### On the biaxial strain in the (001) plane required for a given minimum direct gap of BaZr2PbO6 (Amm2)

This section seeks the biaxial strain in the (001) plane that brings the minimum direct gap of BaZr2PbO6 (Amm2) to 3.22 eV within 0.01 eV, using a series of PBEsol calculations in VASP 6.6.1. The set of settings at which calculations were possible is limited to -2.4, -1.2, 0, +1.2 and +2.4 %.

The starting point is 0 %, for which the calculation returns 3.32 eV. The value lies above the target. To establish the direction in which to proceed, a second run is made at +1.2 %, with the result 3.27 eV.

A straight line through the preceding two runs meets the target at approximately +2.4 %. Since +2.4 % is the nearest setting available, the calculation is made there, giving 3.22 eV. With this result inside the tolerance, the search is complete after three runs.